To find the strain along [110] under uniaxial stress at which CdTe (rock salt) has a mean nearest-neighbour distance of 3.0613 Å (within 0.0009 Å), I ran a series of PET-OMat-S calculations with UPET. Only -2.25, -1.5, -0.75 and 0 % are available as settings for the runs.

At −1.5 %, the first result is 3.0549 Å.

At this point the result is too low. We know that stretching a crystal usually moves its atoms apart, so the search moves to −0.75 %, and that run gives 3.0607 Å.

That falls within the tolerance, so no further runs are needed.